The question is which of 13 crystals that contain mercury has a lattice thermal conductivity at 300 K equal to 2.95 W/(m K) to within 0.10 W/(m K). Candidates are calculated one after another with PET-OMAD-S, using UPET. Each candidate is listed with its mean atomic mass, which does not need to be calculated.

\begin{tabular}{lrr}
\hline
candidate & structure & mean atomic mass (u) \\
\hline
Cd2HgTe3 & P3m1 & 135 \\
Zn3HgTe4 & P-43m & 113 \\
Mg2Cd2HgTe5 & R3m & 111 \\
Mg3HgS4 & P-4m2 & 50 \\
ZnHg3Te4 & P-43m & 147 \\
Al2HgS4 & spinel & 55 \\
Cd2HgSe3 & P3m1 & 110 \\
K4HgP2 & R-3m & 60 \\
Cd3HgS4 & P-4m2 & 83 \\
Zn3HgSeS3 & P3m1 & 71 \\
CdHg2SeS2 & Cmc2\_1 & 109 \\
ZnCdHgSe3 & Imm2 & 103 \\
Cd3HgTe4 & P3m1 & 131 \\
\hline
\end{tabular}

In earlier results for crystals that contain mercury, crystals with a higher mean atomic mass mostly had a lower lattice thermal conductivity at 300 K, and this is used to direct the search.

Run 1, Mg2Cd2HgTe5: 1.71 W/(m K).

Since the value falls short of the target, the search moves to a lower mean atomic mass. Zn3HgSeS3, at 71 u, gives 2.96 W/(m K).

The result agrees with the target of 2.95 W/(m K) within the tolerance. This crystal is therefore the one sought, found after two runs.